# Tuning the lattice parameter a of Si (diamond) through the share of Si replaced by Sb

The aim of this part of the work was to locate the share of Si replaced by Sb for which the lattice parameter a of Si (diamond) equals 5.48 Å within a tolerance of 0.01 Å. The calculations were carried out with PBEsol in VASP. Since runs are possible only at 0, 1.85, 3.12 and 6.25 %, the answer is restricted to these values.

The first calculation, at 3.12 %, gives 5.46 Å.
The value is below the target, but a single point cannot reveal which way to move, so a further calculation at 6.25 % was performed. It gives 5.49 Å.
This value lies within the tolerance, so the search was complete after two runs.